**Crystals of space group Pc screened for a given band gap**

This search looked among 15 crystals of space group Pc for one with a band gap of 0.780 eV, within 0.100 eV, calculating one candidate after another with r2SCAN in VASP.

Each candidate's mean nearest-neighbour distance, known from previous calculations, is shown in the table below.

\begin{tabular}{lr}
\hline
candidate & mean nearest-neighbour distance (Å) \\
\hline
ZnCd2HgS4 & 2.4390 \\
TaNbAs2 & 2.6159 \\
TaNbN2 & 2.2138 \\
ZrHf3Si4 & 2.5779 \\
ZrWS4 & 2.4331 \\
Nb2AsN & 2.2186 \\
TaNbP2 & 2.5314 \\
ZrWO4 & 2.0505 \\
Zn2SiGeSb4 & 2.6074 \\
TaNbAsP & 2.5572 \\
Li2ZnSnS4 & 2.3675 \\
ZrTiO4 & 1.9179 \\
Zn2GeSnN4 & 1.9314 \\
AlIn3N4 & 2.0185 \\
HfSnS4 & 2.5445 \\
\hline
\end{tabular}

Earlier results for crystals of space group Pc showed that those with a larger mean nearest-neighbour distance mostly had a smaller band gap. This guided the choice of candidates.

First, ZrWS4 was calculated: 0.000 eV.

Since the value fell short of the target, Nb2AsN, with its smaller mean nearest-neighbour distance of 2.2186 Å, was taken next, giving 0.000 eV.

The result was too low. Next came AlIn3N4, with a smaller mean nearest-neighbour distance of 2.0185 Å, which gave 0.820 eV.

Its result matched 0.780 eV within the tolerance, which made it the crystal looked for.